This section records a search for the strain along [100] under uniaxial stress that brings the density of LaYCu2Sb4 (P4mm) to 7.34 g/cm³, with a tolerance of 0.01 g/cm³. All runs use r2SCAN in VASP. Calculations are available only at the following settings: -2.4, -1.2, 0, +1.2 and +2.4 %.

A first calculation at 0 % gives 7.28 g/cm³. As the result to date is too low, and because stretching a crystal usually lowers its density, the search moves to -2.4 %. This gives 7.34 g/cm³. That is close enough to 7.34 g/cm³, and no further runs are made. In total two runs were needed.